We want to find the pressure at which CuPt (P4/mmm) has a volume per atom of 13.402 Å³, give or take 0.040 Å³. To find it, we run PET-OMat-S in UPET 0.3.1. We can only run the calculation at a fixed set of settings, namely 0, 3, 6, 9 and 12 GPa.

We start at 0 GPa and get 13.817 Å³.

The current value is too high. It is known that pressure lowers the volume per atom. Following that, the next setting is 6 GPa, with a result of 13.406 Å³.

Since this is within the tolerance of the target value, there is no need for another run.